Candidates for a given ionisation energy from films with (001) faces that contain oxygen

The question is which of 10 films with (001) faces that contain oxygen has an ionisation energy of 6.7 eV, within 0.1 eV. The ionisation energy is calculated one candidate at a time with PBE+D3(BJ) in VASP 6.6.1. The atomic positions and cell shapes were taken from a prior PBE relaxation. The candidates and their band gaps, known from earlier calculations, are shown in the table below.

| candidate | crystal structure | film | band gap (eV) |
|---|---|---|---|
| GeSnO4(001) | P2/c | 10.1 Å | 0.73 |
| AlInO3(001) | C2/m | 17.6 Å | 0.96 |
| BaMgAg2O4(001) | – | 9 Å, Mg at the surface | 0.55 |
| LiInO2(001) | I4_1/amd | 4.8 Å | 0.63 |
| BaAgO2(001) | – | 9 Å, Ba at the surface | 0.87 |
| MgSiO3(001) | C2/m | 11.1 Å | 2.55 |
| SiGeO4(001) | P2_1 | 21.4 Å | 2.54 |
| SiO2(001) | rutile | 16.2 Å | 2.42 |
| LiAlO2(001) | P4_12_12 | 7.9 Å | 3.76 |
| ZnO(001) | rock salt | 10.8 Å | 0.66 |

For films with (001) faces that contain oxygen, earlier results link the band gap and the ionisation energy. Where the band gap is larger, the ionisation energy is mostly higher. This guides the selection.

We start with BaMgAg2O4(001). The calculation gives 5.1 eV. The target is higher than this result. A candidate with a larger band gap is therefore chosen. SiO2(001), at 2.42 eV, gives 6.7 eV. This is the crystal that was looked for. No further candidates need to be checked.